Objective: identify which of 10 crystals with the half-Heusler structure has a bulk modulus of 155.9 GPa, within 6.0 GPa. The bulk modulus is calculated with PBEsol in Quantum ESPRESSO 7.5, one candidate at a time.

Known volumes per atom of the candidates, from earlier calculations, are as follows.

```
candidate  volume per atom (Å³)
TiRhAs                     16.5
BaSrSi                     38.4
CoNiSi                     12.4
TaFeSb                     17.0
LiInSn                     24.6
NbGaPt                     17.9
VRuSi                      15.1
ZrPtGe                     19.2
NbRuP                      16.1
HfCoSi                     15.6
```

For crystals with the half-Heusler structure, earlier results show that those with a larger volume per atom mostly have a lower bulk modulus. The next candidate is chosen on this basis. The search starts with NbGaPt, which gives 184.2 GPa. Since the value exceeds the target, ZrPtGe is chosen next for its larger volume per atom of 19.2 Å³. Result: 159.8 GPa. This is the crystal sought, and the search ends.